### Searching crystals of space group I4/mmm that contain phosphorus for a given formation energy

This entry searches 12 crystals of space group I4/mmm that contain phosphorus for one with a formation energy of −0.33 eV/atom, within 0.04 eV/atom. Each candidate is calculated in turn with PBE in CP2K.

The volume per atom of each candidate comes from earlier calculations and is collected in the following table.

| candidate | volume per atom (Å³) |
|---|---|
| CaPd2P2 | 17.16 |
| Sc2PC2 | 12.76 |
| YCu2PS2 | 20.90 |
| LaRu2P2 | 17.97 |
| Al3Sb2P | 21.70 |
| LiCd2P2 | 21.69 |
| LaNi2P2 | 15.74 |
| LiCu2P2 | 14.65 |
| LiMg2P2 | 20.64 |
| Bi4P | 29.10 |
| In3Sb2P | 26.87 |
| ScCu2PS2 | 18.74 |

As a guide, earlier results show that crystals of space group I4/mmm that contain phosphorus with a larger volume per atom mostly have a higher formation energy.

The first candidate is LiCd2P2, and its formation energy comes out as −0.03 eV/atom. That is above the target. Next comes LaRu2P2, with a smaller volume per atom of 17.97 Å³, and it gives −1.01 eV/atom. Drawing a straight line through the two latest results, the target should lie near a volume per atom of 20.55 Å³. The closest remaining candidate is LiMg2P2 (20.64 Å³), which yields −0.31 eV/atom. That is close enough to −0.33 eV/atom, which makes this the crystal the search was after.